### Adjusting the mean nearest-neighbour distance of SiGe2Sn (P-4m2) by share of Ge replaced by C

Using MACE-MPA-0 in MACE 0.3.16, we look for the share of Ge replaced by C at which SiGe2Sn (P-4m2) reaches a mean nearest-neighbour distance of 2.116 Å, allowing a deviation of 0.020 Å. The calculations can only be run at the following settings: 0, 25, 50, 75 and 100 %.

Our first run is at 25 %. It gives 2.198 Å. That is too high, and a single run does not show which way to move, so a second run follows at 75 %. It gives 2.058 Å. A linear estimate based on the last two runs places the target at roughly 54 %. At 50 %, the closest setting we can use, the result is 2.106 Å. The result therefore meets the target of 2.116 Å within the tolerance, and we end the search.